### Selection among crystals of three elements by effective hole mass

Objective: identify which of 13 crystals of three elements has an effective hole mass of 1.1 mₑ, within 0.1 mₑ. The effective hole mass is calculated with LDA in Quantum ESPRESSO, one candidate at a time. Minimum direct gap for each candidate, from earlier calculations:

| candidate | minimum direct gap (eV) |
|---|---|
| LaPtSb (half-Heusler) | 0.31 |
| NaLiO (P6_3/mmc) | 3.38 |
| ScNiAs (half-Heusler) | 1.34 |
| Al3InSb4 (R3m) | 0.83 |
| CdZnS2 (P-4m2) | 1.33 |
| ZrSiO4 (Pmmn) | 2.50 |
| ZrGeO4 (Cmmm) | 1.38 |
| InB2N3 (P3m1) | 0.55 |
| Sc3Ga2N5 (C2/m) | 1.38 |
| LaInO3 (P3m1) | 1.74 |
| Cu5AgCl6 (P3m1) | 0.36 |
| CuSbCl4 (P2/m) | 1.06 |
| KHF2 (I4/mcm) | 7.33 |

Earlier results for crystals of three elements show that a larger minimum direct gap mostly goes with a larger effective hole mass. This guides the choice among crystals of three elements. First run: ScNiAs, giving 0.3 mₑ. Since the value falls short of the target, ZrSiO4 is chosen next for its larger minimum direct gap of 2.50 eV. Result: 1.1 mₑ. This crystal is the one sought. The search is complete.